I searched for the share of Pb replaced by Ge at which the mean nearest-neighbour distance of SnPb3Se4 (Pm-3m) is 2.8707 Å, give or take 0.0200 Å, using PBEsol in VASP. Only 0, 33.3, 66.7 and 100 % are available as settings for these runs.

The first run, at 100 %, gave 2.8386 Å. After the first result came back too low at an end of the range, the search could only go one way. 66.7 % was next in line and returned 2.9142 Å. Neither of the adjacent settings 66.7 % and 100 % gets within the tolerance, although 2.8707 Å lies between what they give. The best of them is 100 %, with 2.8386 Å. By linear interpolation the target would be reached at about 86 %, which is not one of the available settings.